Here the aim is to adjust the pressure until the lattice parameter a of TiSi4C5 (R3m) comes within 0.0010 Å of 3.0969 Å. Each run is a calculation with LDA in GPAW 26.7.0. The available settings are limited to 0, 2, 4 and 6 GPa, and the answer must be sought among these.

We begin at 6 GPa and obtain 3.0700 Å.

Our result is too low, and we use what is known to decide the next step. As pressure usually shortens the lattice parameters, the appropriate setting is 4 GPa. With it we obtain 3.0788 Å.

The last two runs define a straight line, which crosses the target at approximately -0.1 GPa. At the nearest available setting, 0 GPa, we obtain 3.0972 Å.

This is within the tolerance of the target, so the search ends here after three runs.